**A search through crystals that contain boron for a wanted value of density of states near the Fermi level**

Among 8 crystals that contain boron, one with a density of states near the Fermi level of 0.306 states/eV per atom, within 0.010 states/eV per atom, is to be found. Candidates are calculated one by one with PBE in VASP 6.6.1. Before these calculations, the structures were relaxed with a different method, LDA.

The table below lists the candidates with their mean atomic mass, which is already known.

| candidate | mean atomic mass (u) |
|---|---|
| TiB (Pnma) | 29 |
| ZrB2 (P6/mmm) | 38 |
| FeCoPt2B4 (Pm) | 69 |
| NiMo2B2 (Immm) | 54 |
| Mn2FeCoB4 (Pm) | 33 |
| FeCoPd2B4 (Pm) | 46 |
| FeNiB2 (Amm2) | 34 |
| FeCoNi2B4 (Pm) | 34 |

We can be guided by a trend seen before in crystals that contain boron: those with a higher mean atomic mass mostly have a lower density of states near the Fermi level. Starting with TiB, we find a density of states near the Fermi level of 0.491 states/eV per atom. Too high. We therefore choose FeCoPd2B4, whose mean atomic mass is higher (46 u), and find 0.301 states/eV per atom. This crystal meets the requirement, and we stop here after two runs.